# Target volume per atom for SnSe2 (P6_3mc) through adjustment of the biaxial strain in the (0001) plane

The target is a volume per atom of 24.203 Å³ for SnSe2 (P6_3mc), with a tolerance of 0.070 Å³. We vary the biaxial strain in the (0001) plane and calculate each setting with PBE+D3(BJ) in VASP. For this question the available settings are -4.5, -3, -1.5 and 0 %. Intermediate values cannot be run.

Our starting point is 0 %, which gives 25.565 Å³. The result so far is too high, and stretching a crystal usually gives it more volume. On that basis the search continues with -3 %, which returns 24.696 Å³. The last two points, joined by a straight line, suggest about -4.7 %. We take the nearest available setting, -4.5 %, which gives 24.207 Å³. That is close enough to the target of 24.203 Å³, and the search stops after three runs.

The table below lists all of the runs described above, in the order in which they were made.

| strain (%) | volume per atom (Å³) |
|---|---|
| 0 | 25.565 |
| -3 | 24.696 |
| -4.5 | 24.207 |